Log: band gap of Sn5O6 (P2_1/c) as a function of strain along [001] under uniaxial stress

Goal: a band gap of 1.471 eV for Sn5O6 (P2_1/c), within 0.007 eV, by tuning the strain along [001] under uniaxial stress. Calculations: PBE+D3(BJ) in CP2K. My runs have to be done at one of -2, -1, 0, +1 and +2 %.

Run 1 at 0 %: 1.524 eV. Too high. With a single point I cannot tell the direction, so I tried -2 % as well and got 1.619 eV.

Drawing a straight line through the last two points puts the target near +1.1 %. At +1 %, the nearest available, the result is 1.500 eV. The last two runs, joined by a straight line, point to about +1.7 %. The closest I can take is +2 %, which gives 1.474 eV. Good enough: the result is within tolerance, and I made four runs in total.